**Drude plasma energy of MoSi2 (I4/mmm) as a function of strain along [100] under uniaxial stress**

This part of the data set records a search for the strain along [100] under uniaxial stress that brings the Drude plasma energy of MoSi2 (I4/mmm) to 2.37 eV, to within 0.01 eV, using calculations with PBEsol in the unnamed code. Runs can be carried out at 0, +0.75, +1.5 and +2.25 % and at no other settings.

Starting at 0 %, the value obtained is 2.41 eV.

The search began at one end of the settings, where the result turned out too high. Only one direction was left open after that, and the following run, at +0.75 %, gave 2.37 eV. As this lies within the tolerance of the target, the search ended at this point.